The goal is to find, among 10 crystals that contain strontium, a crystal with a maximum zone-centre phonon frequency without LO shift of 227 cm⁻¹. A deviation of 20 cm⁻¹ is accepted. The maximum zone-centre phonon frequency without LO shift of each candidate is computed separately with PBEsol in VASP 6.6.1.

Earlier calculations give the volume per atom for every candidate. The following table lists them.

```
candidate         structure  volume per atom (Å³)
BaSrZr2O6              Pmm2                14.440
SrCa2S3               P-3m1                23.796
Sr2ScTaO6              Amm2                13.217
Sr3SeO2              I4/mmm                22.018
NaSrIn3P4             P-43m                27.244
SrF2               fluorite                15.987
SrMg2In              P4/mmm                28.362
CsSrBr3    cubic perovskite                41.138
NaSrSb                P-62m                31.062
Sr2ZrTiO6            P4/mmm                12.978
```

The choice of candidates follows a trend seen in earlier results for crystals that contain strontium. In these, a larger volume per atom usually comes with a lower maximum zone-centre phonon frequency without LO shift.

The calculation for Sr2ScTaO6 comes first. It yields 800 cm⁻¹. The target is lower than this result. A candidate with a larger volume per atom is therefore chosen. SrMg2In, at 28.362 Å³, gives 216 cm⁻¹. This crystal fulfils the target of 227 cm⁻¹. The search is complete.